At what strain along [0001] under uniaxial stress does the uniaxial stress of Nb2WCN2 (P3m1) come to 5.841 GPa, within 1.000 GPa? Calculations with PBE in VASP answer this. The available settings are limited to -1.6, -0.8, +0.8 and +1.6 %.

At -0.8 %, the first calculation yields -5.903 GPa. Our current value is too low, and more stretching needs more tensile stress. The search therefore moves to +1.6 %, which gives 11.171 GPa. The last two runs, joined by a straight line, put the target at roughly +0.85 %. At +0.8 %, the closest setting to that, the result is 5.686 GPa. This lies within the tolerance around the target of 5.841 GPa, and the search stops after three runs.